I searched for the biaxial strain in the (100) plane at which the calculated onset of strong absorption of Cu2SiSe3 (Cc) equals 6.129 eV within 0.030 eV. All runs used r2SCAN (shifted to the LC-ωPBE gap) in VASP 6.6.1. I could run the calculations only at the following settings: 0, +1.5, +3 and +4.5 %.

At 0 %, the first calculation yielded 6.504 eV.

Since the first result, taken at the outermost setting, was too high, only one direction was left to explore. The next run used +1.5 % and returned 6.321 eV.

The last two runs, joined by a straight line, point to about +3.1 %. I therefore calculated at +3 % and obtained 6.118 eV.

This is within the tolerance, so the search ended there after three runs.